### A search among crystals that contain oxygen for a specified mean nearest-neighbour distance

Among 14 crystals that contain oxygen, a crystal with a mean nearest-neighbour distance of 2.215 Å, within 0.020 Å, is sought. The candidates are calculated individually with PBEsol in GPAW. For all candidates, the mean atomic mass is available in advance, as follows.

```
candidate     structure  mean atomic mass (u)
LaTi2BiO6           R32                  54.0
BaSrTaSnO6         P4mm                  62.1
BaSrZrSnO6        F-43m                  53.1
ZrTiO4           P6_3mc                  33.8
TaSbO5             Amm2                  54.7
CdCu4HgSi2O8         Pm                  47.0
LaYO3              P3m1                  55.2
SrBiClO2           Cmcm                  72.8
Ba2GePbO6        P4/mmm                  65.0
CrPbO4             Cmmm                  53.9
WGeO5              Pmma                  48.1
Ba2CaOsO6         Fm-3m                  60.1
TiTeO              P3m1                  63.8
TiCd2SnO6            R3                  48.7
```

For crystals that contain oxygen, previous results indicate that the mean nearest-neighbour distance is mostly larger where the mean atomic mass is higher. The choice of candidates is guided accordingly.

Calculation begins with ZrTiO4, which gives 1.832 Å.

The result is too low, so a crystal with a higher mean atomic mass is taken next: BaSrZrSnO6, with a mean atomic mass of 53.1 u. It gives 2.226 Å.

This candidate satisfies the target within the tolerance, which completes the search after two runs.